The target is a bulk modulus of 149.06 GPa, within 5.00 GPa, among 13 crystals that contain magnesium. Calculations with PBE in the unnamed code were done for one candidate at a time.

The table below lists the formation energy of each candidate, taken from earlier calculations.

```json
[
  {"candidate": "MgGa2P2 (R-3m)", "formation energy (eV/atom)": -0.397},
  {"candidate": "MgZnSiGeO6 (R3)", "formation energy (eV/atom)": -2.102},
  {"candidate": "LiMg (CsCl type)", "formation energy (eV/atom)": -0.066},
  {"candidate": "Li2MgBi (P4/mmm)", "formation energy (eV/atom)": -0.352},
  {"candidate": "MgGa2As2 (R-3m)", "formation energy (eV/atom)": -0.332},
  {"candidate": "MgGa2Sb2 (R-3m)", "formation energy (eV/atom)": -0.143},
  {"candidate": "Ca2Mg4AsN3 (Cm)", "formation energy (eV/atom)": -0.683},
  {"candidate": "MgZn3Sn2O8 (R-3m)", "formation energy (eV/atom)": -1.597},
  {"candidate": "Mg6Zn2BN (P4/mmm)", "formation energy (eV/atom)": -0.017},
  {"candidate": "MgZn3Se4 (Pm-3m)", "formation energy (eV/atom)": -0.601},
  {"candidate": "MgPb (R-3m)", "formation energy (eV/atom)": -0.059},
  {"candidate": "Mg5Zn3 (Amm2)", "formation energy (eV/atom)": -0.042},
  {"candidate": "La2MgIn9 (P-3m1)", "formation energy (eV/atom)": -0.316}
]
```

The choice of candidates was guided by earlier results for crystals that contain magnesium, in which a higher formation energy is mostly accompanied by a lower bulk modulus.

1. For the first candidate, LiMg, the bulk modulus is 25.74 GPa.
2. As this is too low, a crystal with a lower formation energy was needed, and MgZnSiGeO6, at -2.102 eV/atom, gives 172.26 GPa.
3. The last two results give a linear estimate of about -1.780 eV/atom for the formation energy. Among those left, MgZn3Sn2O8 comes nearest at -1.597 eV/atom, and its result is 147.07 GPa.

This meets the target: MgZn3Sn2O8 gives 147.07 GPa, after three runs altogether.